Among 15 crystals that contain gallium, one with a maximum zone-centre phonon frequency without LO shift of 545 cm⁻¹, within 30 cm⁻¹, was sought. The maximum zone-centre phonon frequency without LO shift was calculated for one candidate at a time with SevenNet 0.13.0 at the SevenNet-0 level.

For all candidates, the mean atomic mass was known beforehand. The values are given below.

```
candidate     structure  mean atomic mass (u)
ScGaO3             C2/m                 32.54
Zr3Ga2Cu4         P-62m                 74.14
La2ScGaO6         P-6m2                 48.85
Al4GaInN6          P3m1                 31.38
ScTaGa2As2         F222                 85.87
Al2GaBAs3N         Amm2                 46.66
MgScGaC2          P-4m2                 32.60
LiGa2            P6/mmm                 48.80
Sc2AlGaO6         P-6m2                 28.26
Al2Ga4Sb3P3       P-4m2                 65.92
Zn2GaPt           F-43m                 98.89
GaInO3             R-3c                 46.51
Al3Ga2BN6            Cm                 26.27
GaPt3        Cu3Au type                163.74
Ti4Ga2CN          P-3m1                 44.62
```

Earlier results for crystals that contain gallium show that those with a higher mean atomic mass mostly have a lower maximum zone-centre phonon frequency without LO shift. This is used to guide the choice of candidates.

1. The first candidate was Al2Ga4Sb3P3, for which a maximum zone-centre phonon frequency without LO shift of 362 cm⁻¹ was obtained.
2. Since the last result was too low, a candidate with a lower mean atomic mass was taken. For Ti4Ga2CN (44.62 u), 560 cm⁻¹ was obtained.

This crystal is therefore the one that was sought, and the search is ended.